For ZrTe (WC type), the strain along [0001] under uniaxial stress giving a transverse strain of 1.0 %, with a tolerance of 0.1 %, was searched for. The calculations were carried out at the r2SCAN level using GPAW 26.7.0. Only the settings -2.4, -1.2, +1.2 and +2.4 % can be used for the runs.

At −1.2 %, a value of 0.5 % was obtained in the first run.

So far the result is too low. It is known that a crystal that is stretched in one direction usually shrinks across it. Accordingly, −2.4 % is chosen as the next setting, and 1.0 % is obtained.

This lies within the tolerance, and the search is ended.